### The pressure required for a chosen lattice parameter a in ZrTi2N3 (P-3m1)

The problem is to find the pressure at which the lattice parameter a of ZrTi2N3 (P-3m1) reaches 3.0304 Å, within 0.0010 Å. Calculations with LDA in Quantum ESPRESSO are used to answer it. Runs may be carried out at 0, 2.5, 5 and 7.5 GPa, and at no other settings.

We begin at 5 GPa, which yields 3.0223 Å.

Because pressure usually shortens the lattice parameters, a result that is too low tells us on which side of the current setting to look. The next run uses 0 GPa and yields 3.0392 Å.

Drawing a straight line through the two most recent points, we expect the target at roughly 2.6 GPa. The closest setting we can use is 2.5 GPa. It gives 3.0307 Å.

This lies within the tolerance of the target, and the search ends here after three runs.

The following table gathers the runs just described, arranged in the order in which they were performed.

| pressure (GPa) | a (Å) |
|---|---|
| 5 | 3.0223 |
| 0 | 3.0392 |
| 2.5 | 3.0307 |